## Screening of crystals that contain iridium by density of states near the Fermi level

Target for this search: a density of states near the Fermi level of 0.365 states/eV per atom, within 0.020 states/eV per atom, among 13 crystals that contain iridium. The candidates are calculated one by one with LDA (VWN) in FLEUR MaX-R8.1. The structures used here are those obtained from a relaxation with PBEsol. As a guide, the mean atomic mass of each candidate is tabulated below.

```
candidate           mean atomic mass (u)
Al3NiRhIr (P4mm)                    72.5
TiIrO4 (Cmmm)                       50.7
V3Ir (Pm-3n)                        86.3
Cu6RhIr (P-6m2)                     84.6
Ni2PdIrSi4 (Pm)                     66.0
TiAlCoIr (P4mm)                     81.5
Ir3Mo (Cu3Au type)                 168.2
CuIr (P-3m1)                       127.9
NbAl2Ir (I-4m2)                     84.8
Al3CoNiIr (P4mm)                    65.1
NiIr2Si6 (I4/mmm)                   68.0
TiCuIrW (P4mm)                     121.9
LiIn2Ir (Heusler)                  107.2
```

The choice is guided by a trend seen in earlier results for crystals that contain iridium: where the mean atomic mass is higher, the density of states near the Fermi level is mostly higher as well.

The search began with Cu6RhIr. Its density of states near the Fermi level came out as 0.890 states/eV per atom. The result exceeds the target. The next candidate is therefore TiIrO4, whose mean atomic mass is lower at 50.7 u. Its result was 0.367 states/eV per atom. The result matches the target of 0.365 states/eV per atom, so this is the crystal that was looked for. The search took two runs.